I used PBEsol in VASP 6.6.1 to find which of 14 crystals that contain nitrogen reaches a Young's modulus of 244 GPa. The tolerance was 10 GPa, and each run covered one candidate.

Here is the formation energy of each candidate, taken from earlier calculations.

<table>
<tr><th>candidate</th><th>structure</th><th>formation energy (eV/atom)</th></tr>
<tr><td>Hf2SiN4</td><td>spinel</td><td>-1.416</td></tr>
<tr><td>Pt2NCl</td><td>P-4m2</td><td>0.292</td></tr>
<tr><td>Al2InAs2N</td><td>I-4m2</td><td>-0.353</td></tr>
<tr><td>Zr3Si3N8</td><td>R3</td><td>-1.246</td></tr>
<tr><td>GaIn3N4</td><td>Cm</td><td>-0.136</td></tr>
<tr><td>Lu3TiN4</td><td>Pm-3m</td><td>-1.851</td></tr>
<tr><td>Sc2AlGaN4</td><td>Pmmm</td><td>-1.303</td></tr>
<tr><td>AlB4As4N</td><td>R3m</td><td>-0.247</td></tr>
<tr><td>ZrPbN2</td><td>R-3m</td><td>-0.733</td></tr>
<tr><td>Zr3TiN4</td><td>Pm-3m</td><td>-1.914</td></tr>
<tr><td>AlGaB2N4</td><td>P-42m</td><td>-0.896</td></tr>
<tr><td>VWN2</td><td>Pmm2</td><td>-0.914</td></tr>
<tr><td>YSc2InN4</td><td>Pmm2</td><td>-1.429</td></tr>
<tr><td>HfTi2CN2</td><td>P-3m1</td><td>-1.636</td></tr>
</table>

The choice was guided by earlier results for crystals that contain nitrogen. In those, a higher formation energy mostly came with a lower Young's modulus.

The search began with AlGaB2N4. That gives 441 GPa.

The result is above the target. I moved to a crystal with a higher formation energy, GaIn3N4 with -0.136 eV/atom. It comes out at 163 GPa.

A straight line through the last two results puts the target at a formation energy of about -0.357 eV/atom. Al2InAs2N comes nearest among those left, at -0.353 eV/atom. It gives 93 GPa.

The rule of thumb doesn't hold for Al2InAs2N. Its result moved away from the target, so formation energy is not the whole story. To bring the value up, we go to a crystal with a lower formation energy: ZrPbN2, at -0.733 eV/atom. This gives 244 GPa.

That settles it, after four runs in total.